### Selecting from crystals that contain cadmium by effective electron mass

The search covers 11 crystals that contain cadmium. Sought: an effective electron mass of 0.051 mₑ within 0.008 mₑ, calculated with PBE in VASP, one candidate per run.

Known band gap per candidate, taken from previous calculations:

```
candidate,band gap (eV)
Mg2Zn5CdO8 (R3m),0.4
Zn2Cd6Se5S3 (Cm),0.7
MgCdW2O8 (P2),3.1
Cd2SiSnO6 (R3),0.7
BeCd2Te2Se (P3m1),0.5
Be2CdHgSe4 (P3m1),0.6
Mg2Cd3Hg3Se8 (P222),0.4
Mg3CdO4 (Pm-3m),1.1
MnCd5Te4Se2 (Cm),0.5
ZnGa4CdO8 (C2/m),0.8
Zn2Cd3Te2Se2S (Cm),0.4
```

Among crystals that contain cadmium, those with a larger band gap have mostly had a larger effective electron mass in earlier results. The choice follows this trend.

For ZnGa4CdO8, calculated first, the result is 0.183 mₑ. A smaller band gap should lower the result. Candidate Zn2Cd6Se5S3 (0.7 eV) gives 0.085 mₑ. The result is too high. The next candidate is Be2CdHgSe4, with a smaller band gap of 0.6 eV. It gives 0.092 mₑ. The value for Be2CdHgSe4 went the wrong way. The band gap is evidently not the only factor. Since the value is above the target, MnCd5Te4Se2 follows, with its smaller band gap of 0.5 eV. It gives 0.051 mₑ. This crystal meets the target within tolerance, found after four runs. End of search.